The search concerned 11 films with (11-20) faces. A band gap of 1.00 eV, with a tolerance of 0.08 eV, was to be found, and the candidates were calculated one at a time at the PBE level with SIESTA 5.4.2.

For each candidate, the mean nearest-neighbour distance was determined in earlier calculations. These values are listed in the following table.

| candidate | crystal structure | film | mean nearest-neighbour distance (Å) |
|---|---|---|---|
| Hg2TeSe(11-20) | P3m1 | 9.1 Å | 2.711 |
| TaN(11-20) | WC type | 4.4 Å | 2.123 |
| CdZnS2(11-20) | R3m | 11.8 Å | 2.394 |
| Pb2SeS(11-20) | R-3m | 6.5 Å | 2.977 |
| LaCuO2(11-20) | – | 8 Å, La at the surface | 1.944 |
| SrLa(11-20) | WC type | 7.7 Å | 3.737 |
| MgZrSb2(11-20) | R-3m | 8.1 Å | 2.885 |
| CaMg2Bi2(11-20) | – | 10 Å, Bi at the surface | 3.001 |
| AlGaSbP(11-20) | R3m | 6.2 Å | 2.464 |
| InBP2(11-20) | P3m1 | 3.6 Å | 2.068 |
| Ga2SbP(11-20) | P3m1 | 8.3 Å | 2.456 |

In earlier results for films with (11-20) faces, candidates with a larger mean nearest-neighbour distance mostly showed a smaller band gap. The search is directed accordingly.

The first candidate was SrLa(11-20), for which a band gap of 0.00 eV was obtained. Since the last result was too low, a candidate with a smaller mean nearest-neighbour distance was taken. For Pb2SeS(11-20) (2.977 Å), 0.00 eV was obtained. The value falls short of the target. Accordingly, CdZnS2(11-20), whose mean nearest-neighbour distance is smaller at 2.394 Å, was calculated next and yielded 1.98 eV. A linear estimate from the last two results placed the target at a mean nearest-neighbour distance of about 2.683 Å. The nearest candidate left was Hg2TeSe(11-20) (2.711 Å), which gave 1.08 eV. This crystal is therefore the one that was sought, and the search is ended.